To find the biaxial strain in the (001) plane that brings the volume per atom of Mo4Te3Se5 (Pm) to 21.61 Å³ (within 0.02 Å³), a series of SevenNet-0+D3(BJ) calculations was run in SevenNet 0.13.0. Runs are available only at -1.5, -1, -0.5 and 0 %.

Run 1 was made at 0 % and gave 22.01 Å³.
So far the value is too high, and stretching a crystal usually gives it more volume. On that basis -0.5 % is next. Outcome: 21.88 Å³.
On a linear estimate the target lies at about -1.54 %. Running at the nearest available setting, -1.5 %, yields 21.60 Å³.
Since this is within tolerance, the search ends after three runs.